### A search among crystals of two elements for a chosen Debye temperature

Here the question is which of 14 crystals of two elements reaches a Debye temperature of 488.5 K, give or take 10.0 K. The Debye temperature is computed for one candidate at a time, with MACE-MPA-0 in MACE. The table below gives the mean nearest-neighbour distance for each candidate, taken from earlier calculations.

| candidate | structure | mean nearest-neighbour distance (Å) |
|---|---|---|
| CoCu2 | I4/mmm | 2.504 |
| TiNb | Cmmm | 2.832 |
| PdSe2 | Pa-3 | 2.497 |
| TaNb | R-3m | 2.844 |
| AlAs | Pa-3 | 2.452 |
| Cu3Ir | Pmm2 | 2.600 |
| AlNi | CsCl type | 2.498 |
| Co3Ni | I4/mmm | 2.491 |
| W6Mo | R-3 | 2.745 |
| Co3Tc | Cu3Au type | 2.538 |
| Ta2B | CdI2 type | 2.259 |
| SrGa3 | Cu3Au type | 3.216 |
| SiO2 | C222_1 | 1.620 |
| Fe3Pt2 | C2/m | 2.617 |

Among crystals of two elements, a larger mean nearest-neighbour distance has mostly gone with a lower Debye temperature in earlier results. This guides which candidate to try next. The first candidate is TiNb, and its Debye temperature comes out as 195.2 K. Because the last result is too low, the next choice is SiO2, a crystal with a smaller mean nearest-neighbour distance (1.620 Å). It gives 489.1 K. This matches the target of 488.5 K within the tolerance, so this crystal is the one we were looking for, found after two runs.